Tuning the ionisation energy of CdH2O2 (single layer) by biaxial strain in its plane

Find the biaxial strain in its plane at which CdH2O2 (single layer) has an ionisation energy of 4.17 eV, within 0.01 eV. The runs use PBEsol in GPAW 26.7.0. The search is restricted to -2, -1, 0, +1 and +2 %, since no other settings can be run.

The first run, at 0 %, gives 4.28 eV. The value is above the target, but one point gives no direction. A second run at -2 % gives 4.16 eV. This lies within the tolerance, so the search ends after two runs.